# Si (diamond): adjusting share of Si replaced by C to reach a set maximum zone-centre vibration frequency

The maximum zone-centre vibration frequency of Si (diamond) should come to 521.24 cm⁻¹, within 40.00 cm⁻¹. The share of Si replaced by C that achieves this is sought with PET-OMat-S in UPET 0.3.1. Runs are possible only at 0, 37.5, 50, 87.5 and 100 %.

A first calculation at 100 % returns 1243.78 cm⁻¹. Already at an end of the range, the first run gave a value that is too high. That leaves settings on one side only. Next is 50 %, which gives 800.08 cm⁻¹. That step moved toward the target, not far enough. A run at 37.5 % yields 682.63 cm⁻¹. The last step went the right way but not far enough. Next comes 0 %, further on. It gives 506.37 cm⁻¹. This lies within the tolerance. Done in four runs.